**Search among crystals of space group C2 for a specified band gap**

A crystal with a band gap of 1.672 eV, within 0.200 eV, was searched for among 15 crystals of space group C2. To this end, the band gap was computed with GPAW 26.7.0, using SCAN, for one candidate at a time. The atomic positions and cell parameters had been optimized with r2SCAN before these calculations were performed.

The table below summarizes the mean atomic mass of the candidates, which was known prior to the search.

```
candidate      mean atomic mass (u)
Mg2SiSnN4                        31
Al2Ag2SeS3                       56
Al4GaInAs2P4                     47
Ti2GeO6                          29
Si2GeO6                          25
Ga3As2PO12                       32
MgV2ZnF10                        27
Ti4AlSi4Ge3                      46
TaNb3P4                          73
Ti2SiGe3                         57
SiGeS2O2                         33
ZrHfTi2Si6Ge2                    57
Si11Ge                           32
Ti3TaSi4Ge4                      61
Cs2AlGaS4                        61
```

Among crystals of space group C2, a higher mean atomic mass has been found in earlier results to go mostly with a smaller band gap, and the selection was guided accordingly.

The search was started with Ti2GeO6, giving 4.314 eV. A crystal with a higher mean atomic mass was required, since the result was too high. For Al4GaInAs2P4, with 47 u, the calculation yielded 1.730 eV. Since this result lies within the tolerance, the search was concluded with this crystal.